### Target lattice parameter b of Co3PdPt2O6 (C2/m): determination of the pressure

The pressure is sought at which Co3PdPt2O6 (C2/m) has a lattice parameter b of 8.34 Å within 0.01 Å. Each run is a PBEsol calculation in CP2K. Calculations are available only at 0, 4, 8 and 16 GPa.

The search begins at 0 GPa, giving 8.44 Å. Because pressure usually shortens the lattice parameters, a value that is too high calls for a move to 4 GPa. That setting gives 8.39 Å.

A linear estimate from the last two runs puts the target near 8.0 GPa. The closest setting available is 8 GPa, which gives 8.34 Å. The result is within the tolerance, so the search stops here, after three runs.

The runs above are tabulated in the order made.

```
pressure (GPa),b (Å)
0,8.44
4,8.39
8,8.34
```